Which of the crystals that contain oxygen has the wanted elastic constant C33

Problem: find a crystal among 13 crystals that contain oxygen with an elastic constant C33 of 227.64 GPa, within 10.00 GPa. Method: calculate the elastic constant C33 with PBEsol in the unnamed plane-wave code, candidate by candidate.

The volume per atom of the candidates, from earlier calculations, is as follows.

| candidate | volume per atom (Å³) |
|---|---|
| Ti2SnPbO6 (P4/mmm) | 11.950 |
| WPbO4 (I4_1/a) | 14.813 |
| CsAuO (I4/mmm) | 26.072 |
| GeO2 (P4_12_12) | 14.876 |
| Sr2AgSbO6 (I4/m) | 13.327 |
| MgZnO2 (R3m) | 11.831 |
| Cs2Ge2O3 (R-3m) | 23.207 |
| SrGa2Ge2O8 (P-3) | 15.169 |
| Ca2ScBiO6 (R-3) | 13.128 |
| BaSrHfPbO6 (P4_2/mmc) | 14.684 |
| SrSb2O6 (P-31m) | 14.516 |
| Cd2SeO (P-4m2) | 20.913 |
| TiO2 (P6_222) | 19.634 |

Earlier results for crystals that contain oxygen show that those with a larger volume per atom mostly have a lower elastic constant C33. This guides the choice. For the first candidate, Cs2Ge2O3, the calculation gives 30.09 GPa. Since the value is too low, we choose Ca2ScBiO6, whose volume per atom is smaller, at 13.128 Å³. Its result is 147.55 GPa. To bring the value up, we pick a crystal whose volume per atom is smaller: MgZnO2, at 11.831 Å³. The result is 220.70 GPa. This crystal meets the target of 227.64 GPa within the tolerance, so it is the one we wanted.